Using vdW-DF-cx in VASP, we look for the strain along the line at right angles to a shortest lattice vector under uniaxial stress that brings the band gap of WMoS4 (single layer) to 1.62 eV, within 0.02 eV. r2SCAN supplies the relaxed structures on which these calculations rest. Runs are available at -2, -1, 0, +1 and +2 % and at no other setting, so the answer must be one of these.

We begin at 0 %, which gives 1.68 eV.

That is too high, and one run does not show which way to go, so we try +2 %. It gives 1.50 eV.

A linear estimate from the last two runs points to about +0.7 %. We run at +1 %, the closest setting we have, and get 1.59 eV.

The target, 1.62 eV, lies between the results for 0 % and +1 %, but neither is within the tolerance. The closest is +1 %, with 1.59 eV. A straight line between the two results reaches the target at about +0.7 %.